One at a time, 9 crystals with the wurtzite structure are calculated with revPBE in Quantum ESPRESSO until one shows a band gap of 1.2 eV, within 0.2 eV.

Listed below is the volume per atom of each candidate, taken from earlier calculations.

```
candidate,volume per atom (Å³)
AlN,10.8
InSb,37.8
ZnS,20.7
ZnSe,24.1
GaN,11.9
SiC,10.5
InN,16.2
BN,6.0
InP,26.9
```

Earlier results for crystals with the wurtzite structure show that those with a larger volume per atom mostly have a smaller band gap, which guides the choice among these candidates.

1. To begin with, GaN is calculated and yields 1.7 eV.
2. Too high a result calls for a larger volume per atom, and ZnS, with 20.7 Å³, gives 2.1 eV.
3. Against expectation, ZnS led away from the target, so factors besides the volume per atom matter. The search continues nonetheless. Next, because the value is too high, comes InP, whose volume per atom of 26.9 Å³ is larger. Its result is 0.5 eV.
4. On a straight line through the two latest results, the target lies near a volume per atom of 24.2 Å³. Among the remaining candidates, ZnSe (24.1 Å³) is closest and yields 1.2 eV.

Since this is within the tolerance of the target value, this crystal is the one that was looked for, found after four runs.